Here we search for the shear strain ε_xy that gives MgS (rock salt) an energy above the undeformed crystal of 3.4 meV/atom, with a tolerance of 0.2 meV/atom, by running PBEsol calculations in the unnamed code. Runs are available at +0.29, +0.57, +0.86, +1.14, +1.43, +1.71 and +2 % and at no other settings.

We start at +1.14 % and get 1.5 meV/atom.

It helps to recall that the energy rises as the crystal is deformed further. With the value too low, this points us toward +1.71 %, which gives 3.4 meV/atom. That is within the tolerance, and no further runs are needed.